Calculations with PBEsol in the unnamed plane-wave code, made for one candidate at a time, are used to identify which of 15 films with (100) faces that contain ruthenium has a density of states near the Fermi level of 1.217 states/eV per atom, within 0.030 states/eV per atom. Known from earlier calculations, the mean nearest-neighbour distance of the candidates is as follows.

| candidate | crystal structure | film | mean nearest-neighbour distance (Å) |
|---|---|---|---|
| Rh2Ru5(100) | C2/m | 13.2 Å | 2.588 |
| TaNb4Ru5(100) | C2/m | 6.6 Å | 2.574 |
| CoRuSiGe(100) | P2_1 | 13.9 Å | 2.326 |
| YRu2Si2(100) | I4/mmm | 6.2 Å | 2.487 |
| Ru2Si(100) | Pnma | 10.5 Å | 2.438 |
| CaRuO3(100) | Pnma | 8.3 Å | 1.999 |
| Al3NiRu(100) | I4mm | 7.6 Å | 2.460 |
| SrRu2As2(100) | I4/mmm | 8.3 Å | 2.555 |
| RuB2(100) | Pmmn | 5.7 Å | 1.850 |
| Ir2Ru3B10(100) | – | 7 Å, Ir at the surface | 1.881 |
| CoCu3Ru(100) | – | 7 Å, Ru at the surface | 2.413 |
| YRu2P2(100) | I4/mmm | 10.0 Å | 2.431 |
| Al5Cu3Ru2(100) | C2/m | 18.2 Å | 2.484 |
| Al4Co3Ni2Ru3(100) | P2/m | 12.1 Å | 2.443 |
| Al4CuRu(100) | I422 | 5.9 Å | 2.465 |

Earlier results for films with (100) faces that contain ruthenium show that those with a larger mean nearest-neighbour distance mostly have a higher density of states near the Fermi level, and this guides the choice.

Calculation begins with CaRuO3(100), which gives 0.567 states/eV per atom. Because the last result is too low, Rh2Ru5(100) is chosen next for its larger mean nearest-neighbour distance, 2.588 Å. It yields 1.211 states/eV per atom. In total two runs were needed to find the crystal that was looked for.